**Biaxial strain in the (100) plane required for a target minimum optical phonon frequency in ZrO2 (Pca2_1)**

Which biaxial strain in the (100) plane brings the minimum optical phonon frequency of ZrO2 (Pca2_1) to 108.7 cm⁻¹, within 0.4 cm⁻¹? PBE calculations in the unnamed code are made at several settings to find out. The available settings are limited to 0, +1, +2 and +3 %.

A first calculation at +1 % yields 112.8 cm⁻¹.

The value is above the target. To find the direction, a second run is made at +3 %, giving 108.6 cm⁻¹. The target of 108.7 cm⁻¹ is met within the tolerance, and the search is complete.